Which of 10 crystals of three elements has an elastic constant C11 of 97.34 GPa, within 3.00 GPa? The elastic constant C11 is calculated for one candidate at a time with PBE+D3(BJ) in the unnamed plane-wave code. Listed below is the mean nearest-neighbour distance for each candidate, as found in earlier calculations.

```
candidate  structure  mean nearest-neighbour distance (Å)
HfSnTe4        P-3m1                                2.913
GeSnSe4        P-3m1                                2.657
VSnS4          P-3m1                                2.471
Sb2TeSe         P3m1                                2.945
TiSnS4         P-3m1                                2.498
ReMo3S8        P-6m2                                2.398
In2SeS         P-6m2                                2.597
Ca2BrCl3        P3m1                                2.768
In2SeS2        P-3m1                                2.498
Hf3SnSe8       P-3m1                                2.680
```

Guiding the choice is a trend seen in earlier results for crystals of three elements: a larger mean nearest-neighbour distance mostly goes with a lower elastic constant C11. First comes HfSnTe4, whose elastic constant C11 comes out as 71.53 GPa. With the value below the target, Hf3SnSe8 is tried next for its smaller mean nearest-neighbour distance of 2.680 Å. The result is 97.74 GPa. Since the result falls within the tolerance of the target, this crystal is the answer and the search ends.